We look for a density of 3.05 g/cm³, within 0.10 g/cm³, among 12 crystals that contain magnesium. The candidates are calculated one after the other with PET-OMat-S+D3(BJ), run in UPET.

Each candidate comes with a known mean atomic mass, as listed here.

```
candidate    structure  mean atomic mass (u)
MgCdI2Br2         Pmm2                    92
MgB2Br8          P-3m1                    62
MgAlSbTe           R3m                    75
MgGeSb2         Pna2_1                    85
Sr2MgWO6         Fm-3m                    48
MgGeAs2         Pna2_1                    62
MgZn3Pb2Se6       P31m                    92
MgBr2        CdI2 type                    61
MgHgTe2            R3m                   120
MgCdCl4           P2/m                    46
MgGeP2          Pna2_1                    40
MgZn2Cd2Te5        R3m                   102
```

Among crystals that contain magnesium, a higher mean atomic mass has mostly gone with a higher density in earlier results. This helps us decide which candidate to try. First in line is MgCdI2Br2. The calculated density is 4.24 g/cm³. Too high. To bring the value down, we move to a lower mean atomic mass. The next candidate is MgB2Br8 with 62 u, and it gives 3.43 g/cm³. From the last two points, a straight line gives a mean atomic mass of about 48 u for the target. We pick Sr2MgWO6, whose mean atomic mass of 48 u is nearest, and obtain 6.30 g/cm³. The result for Sr2MgWO6 moved away from the target, against the rule of thumb. So the mean atomic mass is not all that matters. The search goes on. We are above the target, so the next crystal should have a lower mean atomic mass. MgGeP2 fits, with 40 u, and gives 3.02 g/cm³. The result lies within the tolerance, so we have found the crystal we wanted after four runs.